This protocol describes a search for the pressure at which the volume per atom of PbZrO3 (Amm2) equals 13.6 Å³ within 0.1 Å³. All runs use LDA in VASP. Each run must use one of the settings 0, 1.5, 3 and 6 GPa. Other settings are not available.

The first run, at 0 GPa, gives 14.1 Å³. Known from physics: pressure lowers the volume per atom. With the current value too high, the search moves to 3 GPa and obtains 13.9 Å³. The last two runs, joined by a straight line, point to roughly 7.5 GPa. At 6 GPa, the nearest setting available, the result is 13.6 Å³. Since this value is within the tolerance, we stop here, after three runs.